Which of 10 crystals that contain molybdenum has an elastic constant C13 of 216.3 GPa, within 5.0 GPa? We calculate the elastic constant C13 for one candidate at a time with PET-OMat-S in UPET.

From earlier calculations, the candidates have these volumes per atom:

| candidate | volume per atom (Å³) |
|---|---|
| MoB2 (P6/mmm) | 8.80 |
| Cu3Mo2 (P4/nmm) | 13.44 |
| HfMo2CN2 (P3m1) | 10.83 |
| Al6CoCuMo (I4mm) | 16.60 |
| TaNbCo12Mo2 (P-6m2) | 11.74 |
| TaNb3Mo2C3 (P3m1) | 13.65 |
| Nb4MoCN4 (R3m) | 11.03 |
| ZrMoN2 (R-3m) | 11.02 |
| TiMo3N4 (P-6m2) | 9.99 |
| CsFeMoP2 (I-4m2) | 23.05 |

A guide for crystals that contain molybdenum: when the volume per atom is larger, the elastic constant C13 is mostly lower. Earlier results show this.

First comes Al6CoCuMo, with a result of 80.7 GPa.

That is too low. So we take a crystal with a smaller volume per atom: TiMo3N4, at 9.99 Å³. It gives 181.3 GPa.

Since the value is too low, the next candidate has a smaller volume per atom. That is MoB2, with 8.80 Å³. Its result is 214.9 GPa.

The target was 216.3 GPa, and this crystal meets it. We stop after three runs.